This search looked for the biaxial strain in the (10-10) plane that brought the volume per atom of NaMo6Se8 (R-3) to 20.73 Å³, within 0.04 Å³, using PBEsol calculations in VASP. The calculations could be set up only at the following settings: 0, +1, +2 and +3 %.

At 0 %, the first result was 20.25 Å³. The last value was too low. The next setting, +2 %, was taken from the side indicated by the fact that stretching a crystal usually gives it more volume, and the run gave 20.59 Å³.

A straight line through the last two runs reached the target at about +2.8 %. The nearest available setting was +3 %, which gave 20.81 Å³. The search closed with no setting inside the tolerance. The results for +2 % and +3 %, two neighbouring settings, lay on either side of 20.73 Å³. Of these, +3 % was closer, giving 20.81 Å³. A linear estimate put the target at roughly +2.6 %.